GaAlSb2 (P3m1): the share of Al replaced by In that gives a chosen density

This section asks which share of Al replaced by In gives GaAlSb2 (P3m1) a density of 4.75 g/cm³, within 0.03 g/cm³, and answers it with MACE-MPA-0 calculations in MACE. Calculations can be done at 0, 25, 50, 75 and 100 % and at no other setting.

Starting at 100 %, the result is 5.40 g/cm³. A value that is too high at the outermost setting leaves a single direction open. The search therefore continues with 50 % and obtains 5.10 g/cm³.

Moving in the same direction, since the last step did not go far enough, the next run at 25 % yields 4.92 g/cm³. The last two runs, joined by a straight line, point to about 1 %. At 0 %, the nearest setting available, the result is 4.73 g/cm³. This agrees with 4.75 g/cm³ to within the tolerance, and the search is complete.